**Finding the biaxial strain in the (001) plane that gives Au2C2SN2O (Pm) its target band gap**

This part of the work searches over biaxial strain in the (001) plane for Au2C2SN2O (Pm) until its band gap matches 2.671 eV to within 0.004 eV, using TASK calculations in VASP. For the geometry, we relied on structures relaxed earlier with HSE06+D3. We can carry out the calculations at 0, +1, +2 and +3 %, and at no other settings.

At 0 %, the starting point, the result is 2.610 eV. A value that is too low from the very end of the range narrows things down to one side. Our next run therefore used +1 %, and it returned 2.649 eV. The linear estimate from the two most recent runs is about +1.6 %, so we went to the nearest available setting, +2 %. That gives 2.670 eV. We are now within the tolerance of the target, so no further runs are needed. In total the search took three runs.